## Using the biaxial strain in the (010) plane to reach a given minimum direct gap for SiGeN2O (P2_1)

We look for the biaxial strain in the (010) plane that brings the minimum direct gap of SiGeN2O (P2_1) to 3.569 eV, with a tolerance of 0.020 eV, using PBEsol calculations in VASP 6.6.1. The set of available settings is limited to -1.5, -0.75, 0, +0.75 and +1.5 %.

The first calculation is made at 0 % and gives 3.817 eV. Since the value is too high and one run cannot indicate the direction, we try +0.75 % next. This gives 3.697 eV.

A linear estimate from the last two runs puts the target at about +1.55 %. The nearest setting we can use is +1.5 %, giving 3.567 eV. This is within the tolerance, so the search stops here.